## The pressure that gives Cs2TeI6 (Fm-3m) a chosen lattice parameter a

Calculations with r2SCAN, run in GPAW, were used to find the pressure that brings the lattice parameter a of Cs2TeI6 (Fm-3m) to 11.794 Å, allowing a deviation of 0.030 Å. For this question the available runs cover 0, 0.5, 1, 1.5 and 2 GPa only.

At 0 GPa, the starting point, the calculation yields 11.898 Å. So far the result is too high. It is known that pressure usually shortens the lattice parameters, so 1 GPa is the natural next step, and it gives 11.610 Å. A linear estimate from the last two results puts the target near 0.36 GPa, so the next run is at 0.5 GPa, the closest setting available, and gives 11.735 Å. The search ends without a setting inside the tolerance. The target of 11.794 Å lies between the results for 0 GPa and 0.5 GPa, which are neighbours among the available settings, but both miss it. The closest is 0.5 GPa, with 11.735 Å. Interpolating linearly between them places the target at roughly 0.32 GPa.